For WO3 (Pbcn), we search for the pressure that brings the band gap to 2.04 eV. A result within 0.01 eV counts as a match. The method is r2SCAN, and the program is the unnamed code. Only the following settings are possible for the runs: 0, 4, 8 and 12 GPa.

At 0 GPa, the first run gives 1.90 eV. The search started at one end of the range, and the result was too low. That leaves only the settings on one side. I chose 8 GPa for the next run. The result was 2.04 eV. That is close enough to the target of 2.04 eV. The search stops here.